This experiment searches 10 crystals that contain antimony for a band gap of 0.264 eV, allowing 0.030 eV either way. Each candidate is calculated separately with PBE+D3(BJ), using VASP. Structural relaxation was not part of these runs. It had been done before, with r2SCAN.

The following table lists the candidates with their mean atomic mass, which is known beforehand.

| candidate | mean atomic mass (u) |
|---|---|
| CdSbS2Br (C2/m) | 76 |
| AlGa2Sb2As (Imm2) | 81 |
| In3SbAsP (Cm) | 95 |
| Al4GaSb5 (R3m) | 79 |
| AlGa4Sb2As3 (Cm) | 77 |
| AlIn2BSb4 (Cm) | 94 |
| AlInSbP (R3m) | 74 |
| Al4Sb3As (R3m) | 69 |
| AlGa4Sb5 (Imm2) | 91 |
| AlGa2InSb4 (R3m) | 96 |

A guide for the search comes from earlier results for crystals that contain antimony. Within this group, a higher mean atomic mass mostly goes with a smaller band gap.

Starting with AlGa2InSb4, the calculated band gap is 0.000 eV. Because the last result falls short of the target, AlGa4Sb5 is taken next for its lower mean atomic mass of 91 u. Its result is 0.237 eV. The deviation is within the tolerance. The crystal sought has therefore been found after two runs.